Goal: among 8 crystals of space group R32 that contain tin, find one with a maximum zone-centre phonon frequency without LO shift of 276.6 cm⁻¹, within 20.0 cm⁻¹. Maximum zone-centre phonon frequency without LO shift is calculated one candidate at a time with PBEsol in the unnamed plane-wave code.

Volume per atom of the candidates, from earlier calculations:

```
candidate  volume per atom (Å³)
Ag5Sn                    17.579
Cu5Sn                    12.955
CdSnO3                   12.876
ZnSnO3                   11.389
Pd5Sn                    15.287
Au5Sn                    17.875
Si5Sn                    17.327
Ni5Sn                    11.757
```

Earlier results for crystals of space group R32 that contain tin show that a larger volume per atom mostly comes with a lower maximum zone-centre phonon frequency without LO shift. This guides the choice of candidate.

First candidate: Ag5Sn. Maximum zone-centre phonon frequency without LO shift: 166.4 cm⁻¹. The result is below target, so Pd5Sn, with a smaller volume per atom of 15.287 Å³, is next. It gives 210.9 cm⁻¹. A straight line through the last two results puts the target at a volume per atom of about 11.903 Å³. Closest remaining: Ni5Sn (11.757 Å³), giving 283.6 cm⁻¹. Target met. This crystal ends the search after three runs.